### Tuning the density of Li3Co2NiO6 (C2/m) by biaxial strain in the (001) plane

This page records a search for the biaxial strain in the (001) plane that brings the density of Li3Co2NiO6 (C2/m) to 4.806 g/cm³ (tolerance 0.009 g/cm³), using PET-OMat-S as implemented in UPET 0.3.1. Results can be obtained at -1.6, -0.8, 0, +0.8 and +1.6 %, but not at intermediate or further settings.

The first run, at 0 %, gives 4.855 g/cm³. The result up to this point is too high. Given that stretching a crystal usually lowers its density, the setting +0.8 % is taken next, and it gives 4.809 g/cm³. This agrees with the target of 4.806 g/cm³ within the tolerance, and the search ends after two runs.